For Ta2O5 (Pmmn), I look for the pressure at which the lattice parameter c comes to 3.871 Å, within 0.004 Å, using PBE in SIESTA. The available runs cover 0, 3, 6 and 12 GPa, with nothing in between.

Starting at 12 GPa, I get a value of 3.827 Å.

The value so far is too low. Since pressure usually shortens the lattice parameters, I move to 6 GPa, which gives 3.853 Å.

The linear estimate from the last two runs puts the target at about 1.8 GPa. At 3 GPa, the closest setting I can use, the value is 3.870 Å.

That result is close enough to 3.871 Å, and the search ends after three runs.